### Search over share of K replaced by Cs for a set volume per atom of KNaSe (half-Heusler)

The volume per atom of KNaSe (half-Heusler) should come to 33.618 Å³ (tolerance 0.400 Å³). The share of K replaced by Cs is varied, and each setting is calculated with PET-OMAD-S in UPET. Calculations are limited to 0, 25, 50, 75 and 100 %.

At 0 % the result is 31.698 Å³. First run used the outermost setting, and the value was too low. That leaves settings on one side only. Next: 25 %, which gives 33.397 Å³. This meets the target of 33.618 Å³. Search ends.